Problem: at which biaxial strain in the (110) plane does the mean nearest-neighbour distance of Ca2SiO4 (I4/mmm) reach 1.9664 Å, within 0.0030 Å? Calculations with r2SCAN in VASP answer this. Results can be obtained for -1, 0, +1 and +2 %, and for no other settings.

Starting at 0 %, the result is 1.9454 Å. Here the value is too low. It is known that stretching a crystal usually moves its atoms apart, so +2 % is chosen next. The run gives 1.9758 Å. The straight line through the last two points meets the target near +1.4 %. Next, then, is +1 %, with 1.9603 Å. Neither +1 % nor +2 % gives a result within the tolerance, although the target of 1.9664 Å lies between them and no setting exists in between. The nearer one is +1 %, which gives 1.9603 Å. Interpolating linearly, the target would be reached at about +1.4 %.